Of 11 crystals of space group Cm, the aim was to identify one with an effective electron mass of 0.118 mₑ, to within 0.010 mₑ. The effective electron mass was obtained with r2SCAN in the unnamed plane-wave code, candidate by candidate. The table below lists the band gap of the candidates, as obtained in earlier calculations.

\begin{tabular}{lr}
\hline
candidate & band gap (eV) \\
\hline
AlGa3P2N2 & 0.717 \\
K2Na2H4Se3S & 3.131 \\
Al4Si2GeSnO14 & 3.951 \\
ZnBe2CdTe2Se2 & 1.827 \\
Zn3HgTeS3 & 0.429 \\
K2Na2H4SeS3 & 3.485 \\
AlGa3Sb2P2 & 0.421 \\
Ti4SN4O & 2.097 \\
Al2Ga3InN6 & 2.258 \\
GaBP2 & 1.205 \\
AlGaIn4N6 & 0.798 \\
\hline
\end{tabular}

For crystals of space group Cm, a larger band gap had mostly coincided with a larger effective electron mass in earlier results, so candidates were selected with this in mind.

First, ZnBe2CdTe2Se2 was calculated, with a result of 0.185 mₑ.

This was too high, so a crystal with a smaller band gap was tried next: GaBP2, with a band gap of 1.205 eV. It gave 0.313 mₑ.

Against the rule of thumb, the result for GaBP2 lay further from the target than before. The band gap therefore did not account for everything, and the search proceeded. As the result lay above the target, AlGa3Sb2P2 was taken next for its smaller band gap of 0.421 eV, and it gave 0.123 mₑ.

This crystal met the target within the tolerance, which concluded the search after three runs.